# A search over the biaxial strain in its plane for a wanted minimum direct gap of Sb4Se3S3 (single layer)

The aim of this experiment is to find the biaxial strain in its plane at which Sb4Se3S3 (single layer) has a minimum direct gap of 1.01 eV, with a tolerance of 0.01 eV. The runs use LDA in GPAW 26.7.0. Before these calculations, the crystal structures had been relaxed with PBE. We can perform runs at -1, 0, +1 and +2 %, but at no other settings.

At 0 %, the starting point, the calculation gives 1.14 eV.

A second run at +2 % is needed, as the value is too high and one point alone cannot show which way to go. It yields 1.01 eV.

The deviation from the target is now within the tolerance. The search therefore ends after two runs.